Using PBE in VASP, we look for the pressure that brings the minimum direct gap of Ba2ZrTiO6 (Fm-3m) to 2.469 eV, within 0.007 eV. Keep in mind that the settings are fixed in advance. Only 0, 2.5, 5, 7.5 and 10 GPa can be used.

As a starting point, we take 0 GPa. The result is 2.327 eV.

The first run was made at an extreme setting, and the result was below the target. This leaves settings on one side only. We therefore try 5 GPa next and obtain 2.406 eV.

The last two runs define a straight line, which crosses the target at about 9.0 GPa. At 10 GPa, the nearest available setting, the result is 2.474 eV.

Since this is close enough to 2.469 eV, the search is complete.

All runs described so far are summarised below, in the order in which they were performed.

```
pressure (GPa)  minimum direct gap (eV)
0                                 2.327
5                                 2.406
10                                2.474
```